We have 11 crystals that contain antimony and want one with an entropy at 298 K of 34.1 J/(K·mol of atoms), give or take 0.5 J/(K·mol of atoms). Each candidate gets its own PBEsol calculation in VASP 6.6.1. The following table gives the known mean atomic mass of each candidate.

| candidate | structure | mean atomic mass (u) |
|---|---|---|
| Mg4Cu4SnSb3 | P-43m | 69.62 |
| YSb | rock salt | 105.33 |
| Li2CuSb | F-43m | 49.80 |
| In4Sb3As | P-43m | 112.44 |
| Ta6SnSb | Pm-3 | 165.77 |
| Mg6SbAs3 | Cm | 49.24 |
| PdSb | NiAs type | 114.09 |
| PdSb2 | Pa-3 | 116.65 |
| NbCoSb | half-Heusler | 91.20 |
| Al4SbAs3 | I-42m | 56.81 |
| TlSbTe2 | R-3m | 145.34 |

The search draws on a trend in earlier results for crystals that contain antimony. Those with a higher mean atomic mass mostly show a higher entropy at 298 K.

For TlSbTe2, the first candidate, the calculation returns 52.7 J/(K·mol of atoms).

To bring the value down, we try Mg6SbAs3, with a mean atomic mass of 49.24 u, which is lower. It returns 33.7 J/(K·mol of atoms).

With that, the search finds its crystal and ends.